**A target mean nearest-neighbour distance among crystals that contain rubidium**

The question is which of 9 crystals that contain rubidium has a mean nearest-neighbour distance of 2.82 Å, to within 0.03 Å. Candidates are calculated one after the other with PET-MAD-S 1.6+D3(BJ) in UPET 0.3.1. The following table gives the known mean atomic mass of each candidate.

```
candidate                  mean atomic mass (u)
Rb2Ca2BrCl5 (Cmmm)                        50.82
Rb4SrSe2F2 (P4/mmm)                       69.49
RbK5F6 (C2/m)                             32.91
Rb2PdCl4 (P4/mmm)                         59.88
RbCdF3 (cubic perovskite)                 50.97
RbBS3 (P2_1/c)                            38.49
RbHO (Cmcm)                               34.16
Rb5PF2 (P4/mmm)                           62.04
RbYF4 (R-3m)                              41.73
```

Earlier work on crystals that contain rubidium links the mean atomic mass to the mean nearest-neighbour distance. Where the mean atomic mass is higher, the mean nearest-neighbour distance is mostly larger as well. This guides the selection.

The first candidate is RbCdF3. Its mean nearest-neighbour distance comes out as 2.38 Å.

This result is too low. A crystal with a higher mean atomic mass is taken next. This is Rb5PF2, with a mean atomic mass of 62.04 u, and it gives 2.83 Å.

This crystal meets the target of 2.82 Å within the tolerance. Two runs were needed in total.